Li2CN2 (I4/mmm): finding the biaxial strain in the (001) plane that gives a chosen band gap

At what biaxial strain in the (001) plane does the band gap of Li2CN2 (I4/mmm) reach 3.700 eV, within 0.008 eV? Calculations with PBEsol in ABINIT answer this question. Only the settings -3, -1.5, 0, +1.5 and +3 % can be computed.

Starting at +1.5 %, we obtain 3.619 eV.

The value falls short of the target. To learn the direction, we try -1.5 %, which gives 3.698 eV.

The tolerance is satisfied. The search therefore ends.